This section follows a search for the share of In replaced by Sc that brings the lattice parameter c of In2O3 (Pbcn) to 5.6170 Å, with a tolerance of 0.0090 Å, based on MACE-MPA-0 runs in MACE. Runs are available at 0, 25, 50, 75 and 100 % and at no other settings, which means the setting in question can only be one of these.

The first run, at 75 %, gives 5.5759 Å. The result falls short of the target, and a second point is needed to tell which way to move. At 100 %, the value is 5.5234 Å. A straight line through the last two runs reaches the target at about 55 %, so the nearest available setting, 50 %, is taken next and gives 5.6130 Å. This satisfies the tolerance, and the search is complete.